**Exercise: screening crystals that contain antimony by density**

Problem: among 11 crystals that contain antimony, find one with a density within 0.100 g/cm³ of 5.811 g/cm³. Method: LDA, in CP2K, calculating one candidate after another.

The mean atomic mass is already known for every candidate, as listed below.

| candidate | structure | mean atomic mass (u) |
|---|---|---|
| AlSbTeSe2 | R3m | 87 |
| ZnAlSbSe | R3m | 73 |
| Zr10SiSb6As | P-31m | 97 |
| Sc2BiSb | P4/mmm | 105 |
| BiSb3Te6 | Pm | 134 |
| Sb2Se3 | C2/m | 96 |
| Ga2InSb3 | P3m1 | 103 |
| Mn2SbBr | R3m | 78 |
| NiSb2 | Pnnm | 101 |
| Al4SbAs2P | Pm | 51 |
| SnBiSbSe4 | I-4m2 | 109 |

Among crystals that contain antimony, a higher mean atomic mass mostly goes with a higher density, according to earlier results. This helps us choose the next candidate.

1. We start with Al4SbAs2P. The calculation gives 3.690 g/cm³.
2. Too low. We therefore choose AlSbTeSe2, whose mean atomic mass is higher (87 u), and find 5.776 g/cm³.

We have found the crystal we were looking for, which ends the search.